### Finding the pressure at which CaO (rock salt) reaches a chosen change in volume per atom

Calculations with PET-OMAD-S in UPET are used to find out which pressure brings the change in volume per atom of CaO (rock salt) to −3.441 %, to within 0.400 %. Calculations can only be carried out at the following settings: 4, 8, 12 and 16 GPa.

The value at 16 GPa, the first setting tried, is −10.765 %.
Since the first result was too low and it came from the setting at the very end of the range, the search had to move in the only direction left. This led to 8 GPa, which gave −6.133 %.
Following a straight line through the last two points, the target should be reached at about 3.4 GPa. At 4 GPa, the closest setting available, the result is −3.353 %.
The result is within the tolerance, so the search is complete after three runs.